At which shear strain between [001] and [110] does the mean nearest-neighbour distance of Tl (fcc) reach 3.39 Å, within 0.01 Å? Runs with WC in Quantum ESPRESSO answer this. Runs are restricted to 0, +1.5, +3 and +4.5 %, and the search is confined to these settings.

A first run at 0 % yields 3.43 Å. The first run used the setting at one end of the range, and its result was too high. Only settings on one side remain, so the next run used +1.5 %, which gave 3.41 Å. A straight line through the last two runs reaches the target at about +3.0 %. The nearest available setting, +3 %, gives 3.39 Å. That result is within the tolerance, and the search stops after three runs.